For Hf3Co2Si3 (Cmcm), we seek the share of Co replaced by Ni at which the mean nearest-neighbour distance equals 2.4281 Å within 0.0002 Å, using r2SCAN+rVV10 calculations in the unnamed code. For reference, the available settings are 0, 25, 50, 75 and 100 %, and no others.

We begin at 0 %, which gives 2.4274 Å. Since the first run already used the outermost setting and fell short, only one side of the range is left to try. With 50 %, the value comes out at 2.4281 Å. The value is now close enough to 2.4281 Å, and the search ends after two runs.